This search goes through 16 crystals that contain tin to find one with a minimum optical phonon frequency of 65 cm⁻¹, within 2 cm⁻¹. The minimum optical phonon frequency is calculated with PET-MAD-S 1.6 in UPET, one candidate at a time. Earlier calculations give the bulk modulus of each candidate, listed in the table below.

```
candidate	structure	bulk modulus (GPa)
Au7Sn	Fm-3m	112.76
Cu6MoSnS8	Pm	76.65
SnAs2S4	Pnma	15.99
Cu2HgSnSe4	I-4	57.14
SiGe3Sn2	P3m1	55.76
Ge4Sn4Te7Se	Cm	25.78
Cu2Ag3PdSn2	Pm	92.68
SiSn2Pb5	P3m1	36.35
PtSn3S8	R-3m	47.05
InAuPtSn	P3m1	89.42
CuAuSnBi	P3m1	81.59
MgCu2SnTe4	I-4	45.40
Au2SnTe3	Imm2	49.41
LaPdRuSn2	I-4m2	86.01
MgSnAsP	I2_12_12_1	54.72
PtSn2	fluorite	77.78
```

For crystals that contain tin, earlier results show a common pattern: when the bulk modulus is higher, the minimum optical phonon frequency is mostly higher as well. Let's use that to pick candidates.

Starting with SiGe3Sn2, the calculation yields 47 cm⁻¹.

That falls short, so the next candidate is Cu6MoSnS8, with a higher bulk modulus of 76.65 GPa. Its result is 56 cm⁻¹.

Using a straight line through the two latest results, the estimate is a bulk modulus of about 97.54 GPa. Of the candidates left, Cu2Ag3PdSn2 (92.68 GPa) is closest, and its result is 65 cm⁻¹.

This crystal matches the target, which ends the search after three runs.